## Matching a required work function within a set of films that contain silicon

This search targets a work function of 5.34 eV (within 0.05 eV) among 11 films that contain silicon. I calculate candidates one by one with PBEsol in VASP.

From earlier calculations, I have the following values of mean nearest-neighbour distance for the candidates.

| candidate | crystal structure | film | mean nearest-neighbour distance (Å) |
|---|---|---|---|
| Si2GeSn(010) | Cm | 7.7 Å | 2.504 |
| NiSi(010) | Pmmn | 16.4 Å | 2.318 |
| TaNbWSi6(001) | – | 13 Å, W at the surface | 2.542 |
| Co2NiMo2Si4(11-20) | P3m1 | 7.5 Å | 2.293 |
| PdPtSi2(010) | P2_1/m | 3.6 Å | 2.409 |
| TiMnSi2(100) | Pmn2_1 | 7.5 Å | 2.380 |
| HfTiSi2(100) | – | 7 Å, Hf at the surface | 2.659 |
| SrCaSi(010) | Pnma | 4.9 Å | 2.929 |
| Ni2PdRuSi4(010) | – | 12 Å, Ru at the surface | 2.296 |
| WMoSi3Ge(110) | P4mm | 6.8 Å | 2.531 |
| Si2C3(001) | – | 8 Å, Si at the surface | 1.645 |

For films that contain silicon, earlier results indicate that the work function is mostly smaller where the mean nearest-neighbour distance is larger. This guides my choice.

I begin with HfTiSi2(100) and find a work function of 3.71 eV. Since the value is too low, the next candidate should have a smaller mean nearest-neighbour distance. I take Co2NiMo2Si4(11-20) (2.293 Å), which yields 4.73 eV. With the result below the target, I move to Si2C3(001), whose mean nearest-neighbour distance of 1.645 Å is smaller. The calculation gives 5.35 eV. This crystal is the one sought, as its value is close enough to 5.34 eV to meet the tolerance.